# Single layers screened for a given ionisation energy

The task was to find which of 10 single layers had an ionisation energy of 7.86 eV, within 0.10 eV. The ionisation energy was calculated with HSE06 in the unnamed plane-wave code for one candidate at a time. The calculations started from crystal structures that had been relaxed with PBE. The table below gives the band gap for each candidate, taken from calculations made earlier.

| candidate | band gap (eV) |
|---|---|
| MnZnCl4 | 4.583 |
| GaAlN2 | 3.782 |
| MgMnZn2Cl8 | 4.866 |
| SnBi2Te4 | 1.115 |
| ZnSn2O3 | 2.973 |
| CrClO | 3.364 |
| MnBr2 | 4.178 |
| GaAl3N4 | 3.907 |
| Sc2SnTe4 | 1.110 |
| ZrSeS | 1.264 |

For single layers, earlier results had shown that the band gap and the ionisation energy mostly rose together, with a larger band gap giving a higher ionisation energy. We relied on this when choosing.

1. First, GaAl3N4 was calculated, giving an ionisation energy of 6.04 eV.
2. Since the value was too low, the next candidate had a larger band gap. This was MgMnZn2Cl8, with a band gap of 4.866 eV, and it gave 7.97 eV.
3. The last two results, joined by a straight line, suggested a band gap of about 4.811 eV. The next run was therefore for MnZnCl4, at 4.583 eV, and gave 7.92 eV.

This was the crystal in question, found after three runs.